### Al5GaN6 (P31m): dependence of the band gap on biaxial strain in the (11-20) plane

Calculations with PBE in ABINIT 10.8.3 were used to find the biaxial strain in the (11-20) plane that brings the band gap of Al5GaN6 (P31m) to 3.36 eV within 0.02 eV. Within this data set, the setting takes the values -2, -1, 0, +1 and +2 % only.

The initial calculation at 0 % yields 3.63 eV. This is above the target. A single run does not show which direction to take, so a second run was made at +1 %, giving 3.54 eV.

The last two results, connected by a straight line, meet the target at about +3.0 %. At +2 %, the closest available setting, the result is 3.35 eV. With this result inside the tolerance, the search is complete. It required three runs.